Calculations with PBEsol in CP2K 2026.2 are used to find the biaxial strain in the (0001) plane at which AlInAsP (P3m1) attains a minimum direct gap of 1.16 eV, to within 0.01 eV. Runs can be carried out at -1.2, 0, +1.2 and +2.4 %, and at no other setting.

The opening run is made at 0 % and gives 1.13 eV. As the value falls short of the target and the direction of change is not yet known, a further run at +1.2 % is made. It yields 1.07 eV. Because the previous step led away from the target, the setting is changed to -1.2 %, on the opposite side. The result is 1.16 eV. This satisfies the tolerance, which concludes the search.